## Screening crystals that contain lanthanum for a target maximum zone-centre phonon frequency without LO shift

The task is to find, among 12 crystals that contain lanthanum, a crystal with a maximum zone-centre phonon frequency without LO shift of 139 cm⁻¹, within 30 cm⁻¹. Candidates are calculated one at a time with r2SCAN in the unnamed plane-wave code. The volume per atom of each candidate is known from earlier calculations and is listed below.

```
candidate    structure  volume per atom (Å³)
LaTaO4          Cmc2_1                  13.7
LaYO3            P-6m2                  20.7
LaGaO3            R-3c                  11.8
La2Sn         P6_3/mmc                  32.2
LaYTa2O8            C2                  13.0
LaZn3       Cu3Au type                  21.9
Cs2LiLaCl6       Fm-3m                  30.9
LaYGa2O6        P4/mmm                  11.3
La2Al2InSb        Imm2                  27.2
La2MgHfO6          R-3                  13.1
KLaTi2O6         Fm-3m                  11.9
LaIrP           I4_1md                  20.7
```

In earlier results for crystals that contain lanthanum, the maximum zone-centre phonon frequency without LO shift is mostly lower when the volume per atom is larger. This relation is used to select the next candidate. The first candidate is Cs2LiLaCl6, with a calculated maximum zone-centre phonon frequency without LO shift of 275 cm⁻¹. This is above the target, so the next candidate has a larger volume per atom: La2Sn, with a volume per atom of 32.2 Å³. It gives 129 cm⁻¹. The search ends here, since this crystal meets the target within the tolerance.